**Target maximum zone-centre phonon frequency without LO shift among crystals that contain calcium**

We screen 10 crystals that contain calcium for a maximum zone-centre phonon frequency without LO shift of 804.19 cm⁻¹, within 20.00 cm⁻¹, calculating one candidate after another with SevenNet-l3i5+D3(BJ) in SevenNet.

The table lists the bulk modulus of the candidates, taken from earlier calculations.

| candidate | structure | bulk modulus (GPa) |
|---|---|---|
| BaCaSn2O6 | P4/mmm | 148 |
| Sr2Ca2BiSbO | I4mm | 47 |
| CaLiGaAs2 | P3m1 | 48 |
| CaMgH4O4 | C2/m | 54 |
| Ca4PdS6 | R-3c | 58 |
| CaMg4O5 | Immm | 140 |
| SrCaHf2O6 | Imm2 | 164 |
| Ca2TiSiO6 | P4/mmm | 212 |
| Ca2TaAlO6 | P4/mmm | 181 |
| CaPb2I6 | P3m1 | 13 |

For crystals that contain calcium, earlier results show bulk moduli and maximum zone-centre phonon frequencies without LO shift rising together in most cases, and the choice of candidates follows this.

We start with Ca4PdS6, which gives 292.04 cm⁻¹.

To raise the result, CaMg4O5 is chosen for its higher bulk modulus of 140 GPa. It gives 618.67 cm⁻¹.

By a straight line through the two latest results, the target lies near a bulk modulus of 187 GPa. Ca2TaAlO6, at 181 GPa, is nearest and gives 814.90 cm⁻¹.

Ca2TaAlO6 meets the target with 814.90 cm⁻¹, after three runs.